**Searching crystals with the cubic perovskite structure for a given minimum direct gap**

Which of 8 crystals with the cubic perovskite structure has a minimum direct gap of 3.553 eV, within 0.100 eV? This is answered by calculating the minimum direct gap of one candidate at a time, with LDA in Quantum ESPRESSO. Structural relaxation was done beforehand with r2SCAN, and the values here were calculated on those structures. Below, the candidates are listed with their mean atomic mass, which did not need to be calculated for the search.

```
candidate,mean atomic mass (u)
CaZrO3,35.86
BaZrO3,55.31
BaLiF3,40.25
SrZrO3,45.37
AlBiO3,56.79
KTaO3,53.61
KGeI3,98.49
CsSnI3,126.46
```

Among crystals with the cubic perovskite structure, earlier results suggest that the minimum direct gap mostly falls as the mean atomic mass rises. The search uses this to choose the next candidate.

For the first candidate, KGeI3, the calculation gives 0.429 eV.

The last result is too low, so a crystal with a lower mean atomic mass is next: SrZrO3, whose mean atomic mass is 45.37 u. It gives 3.540 eV.

This crystal meets the target of 3.553 eV, which ends the search.